Finding the share of Pb replaced by Cd that gives PbSe (rock salt) a target volume per atom

At what share of Pb replaced by Cd does the volume per atom of PbSe (rock salt) come to 23.931 Å³, within 0.200 Å³? To find out, we ran PET-OMAD-S calculations in UPET at several settings. Runs are only possible at the following settings: 0, 25, 50 and 75 %.

The search begins at 50 %, where the value is 25.497 Å³. Because the result is too high and the trend is not yet known, a second calculation follows at 0 %, with 28.435 Å³.

A straight line through the last two runs reaches the target at about 77 %. The nearest available setting is 75 %, and it gives 23.835 Å³. That is close enough to the target of 23.931 Å³, and no further runs are needed.